Among 9 films that contain tin, which has a maximum atomic spin moment of 4.1 μB, within 0.2 μB? To find out, we calculated the maximum atomic spin moment of one candidate at a time with LDA in CP2K. We did not relax the structures again. They had already been relaxed with PBEsol. The following table lists the density of states near the Fermi level of each candidate, taken from earlier calculations.

```
candidate           crystal structure                     film  DOS within 0.2 eV of the Fermi level (states/eV per atom)
Fe5Ge3Sn2(10-10)                    –   7 Å, Sn at the surface                                                        0.8
Mn5Al3Co10Sn2(110)                  –  10 Å, Sn at the surface                                                        0.9
CrSn2(0001)                    P6_422                    5.0 Å                                                        0.6
Mn3Sn(0001)                  P6_3/mmc                    8.5 Å                                                        1.1
MnNi2Sn(110)                  Heusler                    4.2 Å                                                        0.8
TiCo2Sn(110)                  Heusler                    4.2 Å                                                        1.0
Mn2CuSn(100)                     Ama2                    8.6 Å                                                        0.8
FeSn(10-10)                    P6/mmm                    7.5 Å                                                        0.9
VCo2Sn(110)                   Heusler                    4.2 Å                                                        1.3
```

For films that contain tin, earlier results indicate that the maximum atomic spin moment is mostly smaller where the density of states near the Fermi level is higher. The choice of candidates follows this trend.

A first calculation for Mn2CuSn(100) gives 3.7 μB. Since the result is too low, we moved to a lower density of states near the Fermi level and calculated CrSn2(0001) (0.6 states/eV per atom), obtaining 4.0 μB. The search is complete: this is the crystal being looked for.